# A screen of crystals of space group P6_3/mmc for a target elastic constant C44

Among 13 crystals of space group P6_3/mmc, one with an elastic constant C44 of 13.00 GPa is sought. The tolerance is 3.00 GPa. Calculations run one by one with SevenNet 0.13.0 and SevenNet-l3i5. The table below lists one value per candidate. That value is the mean nearest-neighbour distance, taken from earlier calculations.

\begin{tabular}{lr}
\hline
candidate & mean nearest-neighbour distance (Å) \\
\hline
Ta2Al3Ir & 2.63 \\
Zn4AlInO7 & 1.98 \\
Cu & 2.55 \\
PdPtSi & 2.55 \\
Al5Ni2 & 2.41 \\
Ti3AlN2 & 2.21 \\
SrLiAl & 3.12 \\
Ta2Al3Pt & 2.62 \\
Ti3InN2 & 2.24 \\
Li3Ag & 2.84 \\
Mg2GaInO5 & 2.00 \\
ScZn4InO7 & 2.01 \\
Ti3GaN2 & 2.20 \\
\hline
\end{tabular}

The choice of candidate follows a rule for crystals of space group P6_3/mmc. In earlier results, a larger mean nearest-neighbour distance mostly came with a lower elastic constant C44. The calculation for Cu comes first. Its elastic constant C44 is 39.60 GPa. This is above the target. The next candidate should have a larger mean nearest-neighbour distance. The choice is Li3Ag (2.84 Å), which gives 10.16 GPa. With this result the search is complete after two runs. This crystal is the answer.